For Na3AsS4 (P-42_1c), the thickness of a film with (001) faces giving a minimum direct gap of 1.824 eV (within 0.030 eV) is determined by PBE calculations in VASP. Only the settings 7.2, 10.8, 14.4 and 18 Å are accessible to the calculations.

The run at 14.4 Å comes first and gives 1.742 eV. The value is too low. With a single run the direction is unclear, so a second run is made at 18 Å. It gives 1.673 eV. The result moved away from the target, so the next run is at 10.8 Å, on the other side, giving 1.845 eV. The result meets the target of 1.824 eV within tolerance, so the search stops here, after three runs.